I had 8 crystals of space group P4mm that contain nickel and wanted one with a density of states near the Fermi level of 0.902 states/eV per atom, give or take 0.020 states/eV per atom. Using PBEsol in SIESTA, I calculated the density of states near the Fermi level for one candidate after another. For each candidate, the mean nearest-neighbour distance is known from earlier calculations. Here are the values.

| candidate | mean nearest-neighbour distance (Å) |
|---|---|
| ScNiO3 | 1.905 |
| TiAlCoNi | 2.492 |
| Fe2Co3Ni3 | 2.457 |
| TaAlNiRu | 2.587 |
| MnFeNiPd | 2.522 |
| NiPtSi2 | 2.361 |
| NiPtRu2 | 2.594 |
| Mg2Co3Ni3C2 | 2.019 |

Among crystals of space group P4mm that contain nickel, earlier results suggest that a larger mean nearest-neighbour distance mostly goes with a higher density of states near the Fermi level. That gave me a way to choose. First up is NiPtSi2, with a density of states near the Fermi level of 0.255 states/eV per atom. The value is too low, so the next candidate has a larger mean nearest-neighbour distance: NiPtRu2, at 2.594 Å, giving 1.190 states/eV per atom. A linear estimate points to a mean nearest-neighbour distance of roughly 2.522 Å. Among the remaining crystals, MnFeNiPd is closest at 2.522 Å, and its result is 0.700 states/eV per atom. Fitting a straight line to the last two results suggests a mean nearest-neighbour distance of about 2.552 Å. The nearest remaining candidate, TaAlNiRu with 2.587 Å, gives 0.891 states/eV per atom. That value is what I was looking for, so the search ends with this crystal.